Find the strain along [010] under uniaxial stress at which W3MoSe8 (Pmm2) has a band gap of 0.882 eV, within 0.009 eV. The runs use PBE+D3(BJ) in the unnamed code. Runs are possible only at 0, +1.2, +2.4 and +3.6 %.

Run 1, at 0 %, gives 0.818 eV. The first run, at an end of the range, falls short, so the remaining candidates all lie on one side of it. The next, +2.4 %, yields 0.937 eV.

Drawing a straight line through the last two points puts the target near +1.3 %. We run the nearest setting, +1.2 %, and get 0.878 eV. The result meets the target 0.882 eV within the tolerance, so no further run is needed.